At what pressure does the mean nearest-neighbour distance of AuPdSn8 (C222) reach 2.806 Å within 0.004 Å? Runs with PET-MAD-S 1.6 in UPET settle this. Calculations are available only at 0, 2, 4 and 8 GPa, so the answer must be chosen from these settings.

A first calculation at 0 GPa yields 2.820 Å.

It is known that pressure usually brings the atoms closer together. The present value is too high, so the search moves to 2 GPa and obtains 2.798 Å. The search ends without a match. Neighbouring settings 0 GPa and 2 GPa give results on either side of 2.806 Å, neither within the tolerance. Of the two, 2 GPa comes closest with 2.798 Å. Interpolating linearly between them gives about 1.3 GPa for the target.